### Finding the biaxial strain in the (11-20) plane at which NiAs (NiAs type) reaches a set Fermi velocity

Question: at which biaxial strain in the (11-20) plane does the Fermi velocity of NiAs (NiAs type) reach 5.833 ×10⁵ m/s, within 0.008 ×10⁵ m/s? I answer it with LDA calculations in CP2K. I can only run the calculations at -1, 0, +1 and +2 %.

At 0 % the first run gives 5.677 ×10⁵ m/s.

Too low, and the direction is unknown after one run. Second run at +2 %: 5.829 ×10⁵ m/s.

The result matches the target of 5.833 ×10⁵ m/s closely enough, so I end the search.